### Adjusting the biaxial strain in the (110) plane to reach a set minimum optical phonon frequency in GeO2 (rutile)

Using PBE in Quantum ESPRESSO 7.5, we determined the biaxial strain in the (110) plane required for the minimum optical phonon frequency of GeO2 (rutile) to equal 151 cm⁻¹ within 1 cm⁻¹. Runs are available at 0, +0.75, +1.5 and +2.25 % and at no other settings.

The first run was performed at +0.75 % and gave 156 cm⁻¹.

The value is too high, and one point alone does not indicate the direction of the trend. A second run at +2.25 % gave 163 cm⁻¹.

From a linear estimate through the last two runs, the target should be reached at roughly −0.32 %. At 0 %, the closest accessible setting, the value was 151 cm⁻¹.

The result is within the tolerance, and no further runs were needed. In total the search took three runs.

A complete record of these runs, given in the order in which they were performed, appears in the table below.

```
strain (%),min. optical phonon at Γ (cm⁻¹)
0.75,156
2.25,163
0,151
```